This search concerns 11 crystals that contain cadmium, of which one with a minimum direct gap within 0.06 eV of 2.00 eV is to be found. Each candidate is evaluated separately in the unnamed plane-wave code with HSE06. All structures were relaxed beforehand with r2SCAN, and these geometries were kept for the present calculations.

The candidates and their previously known mean atomic masses are as follows.

```
candidate   structure  mean atomic mass (u)
MgCdTe2        Pmc2_1                    98
Cd3HgTe4         P3m1                   131
Zn2CdHgSe4        R3m                    95
MgCdSi2P4         I-4                    40
Zn2CdSe3         Imm2                    80
Cd3Hg2Te5         R3m                   138
ZnCd5S6          P3m1                    68
In4CdSb4S         R3m                   109
CdAg2SnTe4      I-42m                   120
Zn2CdHgTe4        R3m                   119
MgCd2HgS4       I-42m                    72
```

In earlier results for crystals that contain cadmium, the mean atomic mass and the minimum direct gap mostly move in opposite directions: a higher mean atomic mass goes with a smaller minimum direct gap. This trend is used in selecting the next candidate.

Starting with Zn2CdHgTe4, a value of 1.07 eV was obtained.

As the last result is too low, Zn2CdSe3, with a lower mean atomic mass (80 u), was calculated next and gave 1.98 eV.

This is within the tolerance of the target, so this crystal is the one sought, and the search was ended after two runs.